The question was which of 9 films with (11-20) faces has a surface energy of 0.479 J/m², within 0.020 J/m². I calculated the surface energy one candidate at a time with LDA in GPAW 26.7.0.

From calculations done before, the mean nearest-neighbour distance of each candidate is as follows:

```
candidate         crystal structure    film  mean nearest-neighbour distance (Å)
AlGaInAs3(11-20)               P3m1   6.1 Å                               2.4571
HfTiN2(11-20)                 P-6m2   4.5 Å                               1.9913
NaYF4(11-20)                   R-3m   5.7 Å                               2.1597
GaP(11-20)                 wurtzite   9.6 Å                               2.3279
NaLuS2(11-20)                  R-3m   7.6 Å                               2.5770
TlPb(11-20)                    R-3m  10.3 Å                               3.2728
CrAgTeSe(11-20)                 R3m   3.8 Å                               2.4695
BeGeAs2(11-20)                  R3m   7.6 Å                               2.2463
NaTiAsCl(11-20)                 R3m   5.2 Å                               2.4677
```

Among films with (11-20) faces, a larger mean nearest-neighbour distance has mostly gone with a lower surface energy in earlier results. That steered which candidate I picked next.

First up was GaP(11-20), with a result of 0.881 J/m². The value was above the target. Going to a larger mean nearest-neighbour distance meant NaTiAsCl(11-20), at 2.4677 Å, which gave 0.516 J/m². Drawing a straight line through the last two points suggests a mean nearest-neighbour distance of roughly 2.4819 Å. The closest remaining candidate is CrAgTeSe(11-20), at 2.4695 Å, which gave 0.486 J/m². That matches the target of 0.479 J/m², so the search among the crystals ended here after three runs.